**Determination of the pressure at which Fe2NiPd (P3m1) attains a specified density**

This entry documents a search for the pressure at which Fe2NiPd (P3m1) attains a density of 9.08 g/cm³ (tolerance 0.06 g/cm³), using PET-OMat-S in UPET. The search is restricted to the computed settings, namely 0, 5, 10 and 15 GPa.

The run at 10 GPa, the first of the series, gives 10.16 g/cm³.

As pressure raises the density, and the value obtained so far was too high, the search continued with 0 GPa. The result was 9.11 g/cm³.

The search is complete. The setting 0 GPa gives 9.11 g/cm³, within the tolerance.